**Pressure as a control on the volume per atom of BaF2 (fluorite)**

The aim here is to find the pressure at which BaF2 (fluorite) attains a volume per atom of 17.622 Å³, to within 0.100 Å³. The volume per atom is computed with PBEsol+D3(BJ) in VASP 6.6.1. Calculations are available only at the following settings: 0, 2.5, 5, 7.5 and 10 GPa.

The first run, at 0 GPa, gives 18.819 Å³. The current value is too high, and the physics offers a clear guide here: pressure lowers the volume per atom. Following this, the search turns to 2.5 GPa, where the value is 18.181 Å³. A linear estimate from the last two results places the target near 4.7 GPa. We therefore run at 5 GPa, the closest available setting, and obtain 17.644 Å³. That result is close enough to the target, so no further runs are needed. In total the search took three runs.